Picking a crystal by its defect formation energy from boron interstitials

Task: among 10 boron interstitials, find one with a defect formation energy of 1.25 eV ± 0.06 eV. Each candidate is calculated separately with SevenNet-l3i5 in SevenNet 0.13.0.

The candidates and their maximum shifts of a host atom, as obtained in earlier calculations:

```
candidate  crystal structure                            defect  max. shift of a host atom (Å)
NbP2                    C2/m  B interstitial, cell of 37 atoms                           0.46
AgSnSe2                 R-3m  B interstitial, cell of 29 atoms                           1.12
TaMoN                 P4/nmm  B interstitial, cell of 25 atoms                           0.41
Cu                  P6_3/mmc  B interstitial, cell of 37 atoms                           0.17
Co3W              Cu3Au type  B interstitial, cell of 33 atoms                           0.12
W2MoN3                   R32  B interstitial, cell of 25 atoms                           0.70
MnB2                  P6/mmm  B interstitial, cell of 25 atoms                           0.46
MnS                     R-3m  B interstitial, cell of 29 atoms                           1.48
FeNi                  P4/mmm  B interstitial, cell of 33 atoms                           0.12
ZrSi2                   Cmcm  B interstitial, cell of 31 atoms                           0.23
```

Guide for the choice: in earlier results for boron interstitials, the defect formation energy was mostly higher where the maximum shift of a host atom was larger.

The calculation for the B interstitial in FeNi, the first candidate, yields 0.27 eV.

Below the target. Next is the B interstitial in W2MoN3, whose maximum shift of a host atom is larger at 0.70 Å, with a result of 1.76 eV.

Above the target. Next is the B interstitial in ZrSi2, whose maximum shift of a host atom is smaller at 0.23 Å, with a result of 1.27 eV.

This crystal matches the target value 1.25 eV, so the search stops after three runs.